# Finding a target mean nearest-neighbour distance among crystals that contain arsenic

The question is which of these 14 crystals that contain arsenic has a mean nearest-neighbour distance of 2.4343 Å, within 0.0200 Å. The mean nearest-neighbour distance is calculated with SevenNet-l3i5 in SevenNet 0.13.0, one candidate at a time. The mean atomic mass is already known for every candidate and is listed below.

| candidate | structure | mean atomic mass (u) |
|---|---|---|
| AlCuGeAs2 | Pmmm | 62.60 |
| CuAsS | Pnma | 56.84 |
| Ga2AsP | R3m | 61.34 |
| Al3InSb3As | R3m | 79.50 |
| FeAsS | P2_1/c | 54.28 |
| Ru2SiAs | Heusler | 76.29 |
| AlGaIn2As4 | P-4m2 | 78.25 |
| ZnGeAs2 | P-4m2 | 71.96 |
| NaBeAs | P6_3/mmc | 35.64 |
| Al2GaInAs2P2 | R3m | 56.29 |
| Ga2InAs3 | Cmc2_1 | 79.84 |
| B3AsP2 | Cmc2_1 | 28.22 |
| SrHg2As2 | P-3m1 | 127.73 |
| Ga6As5P | Cm | 68.66 |

Earlier results for crystals that contain arsenic show that those with a higher mean atomic mass mostly have a larger mean nearest-neighbour distance. That guides the choice of the next candidate.

For CuAsS, the first candidate, the result is 2.2950 Å.

The last result lies below the target. Going to a higher mean atomic mass, the choice is ZnGeAs2 with 71.96 u, giving 2.4789 Å.

The straight line through the two most recent results crosses the target at a mean atomic mass of about 68.29 u. Ga6As5P, at 68.66 u, is the closest candidate left and gives 2.4396 Å.

That matches the target within the tolerance, so the search stops with this crystal.